Objective: a band gap of 0.922 eV ± 0.020 eV for PbS (rock salt), reached by adjusting the shear strain between [110] and [001]. Method: GLLB-SC, run in GPAW 26.7.0. Prior to these calculations, all structures had been relaxed with r2SCAN+rVV10. Runs can only be made at the following settings: 0, +1.5, +3 and +4.5 %.

Run 1 at +3 %: 0.784 eV.

Since the value is too low and one run does not show the trend, the next run is at +1.5 %. Result: 0.921 eV. That meets the target of 0.922 eV within the set tolerance, so no further runs are needed.